The target is a mean nearest-neighbour distance of 2.72 Å, within 0.01 Å, among 13 crystals of space group Cmc2_1. The mean nearest-neighbour distance is obtained for one candidate at a time from AM05 calculations in SIESTA. The known mean atomic masses of the candidates are listed in the table below.

```
candidate	mean atomic mass (u)
ZnCd2Te3	112
Na2NiO2	27
ZnPbF4	58
Ti2N2O	28
BaZnF4	46
Si2N2O	20
MgTi2O5	25
SrZnF4	38
MgHg2O3	79
MgZn2O3	34
SiSb2O5	44
Na2SiO3	20
Ti2SN2	31
```

Among crystals of space group Cmc2_1, a higher mean atomic mass has mostly gone with a larger mean nearest-neighbour distance in earlier results, and the search makes use of this. For Na2NiO2, the first candidate, the calculated mean nearest-neighbour distance is 2.06 Å. This is too low, so a crystal with a higher mean atomic mass is taken next: ZnCd2Te3, whose mean atomic mass is 112 u. It gives 2.71 Å. The result matches the target of 2.72 Å, so this is the crystal that was looked for.